We searched 9 crystals that contain germanium for one with a band gap of 1.90 eV, within 0.20 eV, computing the band gap of each candidate in turn with r2SCAN in VASP 6.6.1. All structures were relaxed with PBE before these calculations.

For each candidate the mean atomic mass was known beforehand, as the table shows.

```
candidate   structure  mean atomic mass (u)
Si2GeSnO8        Pmmm                  31.3
Pd3PtSi3Ge         Pm                  83.9
Ti2GeO6          C222                  29.4
Si5Ge7           P3m1                  54.1
SiGe2Sn           R3m                  73.0
Hf2GeSnO8        Immm                  56.4
Ni6Si2Ge        P-62m                  53.4
Hf3GeSnC3        P3m1                  95.4
ZrGeO4         P2_1/m                  38.0
```

In earlier results for crystals that contain germanium, the band gap was mostly smaller where the mean atomic mass was higher. The search uses this as a guide. Starting with ZrGeO4, we obtain 4.23 eV. This is too high, so we turned to a crystal with a higher mean atomic mass: SiGe2Sn, whose mean atomic mass is 73.0 u, gives 0.00 eV. The last two results, taken on a straight line, call for a mean atomic mass near 57.3 u, and the best match remaining, Hf2GeSnO8 with 56.4 u, gives 2.46 eV. Taken together, the results so far and the rule guiding the search place the wanted crystal at a mean atomic mass between 56.4 u and 73.0 u, but none of the remaining untried candidates falls in that range. The closest result was that of Hf2GeSnO8, at 2.46 eV, so the search ends here after three runs without a match.